Target: a minimum direct gap of 3.9 eV, within 0.1 eV, for one of 12 crystals that contain aluminium. Calculations are done one at a time with HSE06 in the unnamed plane-wave code. The crystal structures were relaxed beforehand with PBEsol. Already available for all candidates is the mean atomic mass:

| candidate | structure | mean atomic mass (u) |
|---|---|---|
| La2YAlO6 | P4/mmm | 48.97 |
| ScAlInAs3 | Imm2 | 68.59 |
| Sr4AlGa3Si4H4 | P3m1 | 43.94 |
| Al2Ga3Sb5 | R3m | 87.19 |
| Sc2AlGa2N5 | I-4m2 | 32.64 |
| Ca4AlGa3Si4H4 | P3m1 | 32.05 |
| InAlSb2 | P3m1 | 96.33 |
| Y3AlN4 | R-3m | 43.72 |
| LaAl3O6 | P3m1 | 31.59 |
| Ba4AlGa3Si4H4 | P3m1 | 56.37 |
| Al5In3N8 | Pm | 36.96 |
| Al4GaAs5 | R3m | 55.23 |

Choice of candidate uses a trend from earlier results: among crystals that contain aluminium, those with a higher mean atomic mass mostly have a smaller minimum direct gap.

For Y3AlN4, taken first, the minimum direct gap is 2.2 eV. To bring the value up, LaAl3O6 is chosen (mean atomic mass 31.59 u, lower). Result: 3.9 eV. This crystal fits the target, and the search ends after two runs.